Target: a volume per atom of 25.574 Å³ (within 0.040 Å³) for Al3In4As4P3 (R3m). The biaxial strain in the (0001) plane is varied and each setting is calculated with PBE in CP2K. The answer is limited to the computed settings, which are -1, -0.5, 0, +0.5 and +1 %.

The first run, at 0 %, gives 25.741 Å³. The last result is too high. As stretching a crystal usually gives it more volume, the next candidate is −1 %, whose run gives 25.365 Å³. A straight line through the last two runs reaches the target at about −0.44 %. The nearest available setting, −0.5 %, gives 25.554 Å³. This is within the tolerance of the target, and the search ends after three runs.

Below is a list of all runs, in the order in which they were made.

```
strain (%)  volume per atom (Å³)
0                         25.741
−1                        25.365
−0.5                      25.554
```